Finding the pressure at which Si2GeO6 (C222) has the required band gap

PBEsol calculations in VASP are used to find at which pressure the band gap of Si2GeO6 (C222) equals 4.78 eV, within 0.01 eV. Calculations can be carried out only at the following settings: 0, 2.5, 5, 7.5 and 10 GPa.

A first run at 10 GPa yields 4.83 eV. With the first run at the end of the available range and its result too high, all remaining candidates lie on one side. 7.5 GPa is tried next and gives 4.82 eV.

From a linear estimate through the last two runs, the target lies near -2.5 GPa. The run at 0 GPa, the closest available, gives 4.59 eV. With the target between the values at 0 GPa and 7.5 GPa, the next setting is 5 GPa, in between. The result is 4.78 eV. The target of 4.78 eV is met at 5 GPa, with 4.78 eV, after four runs.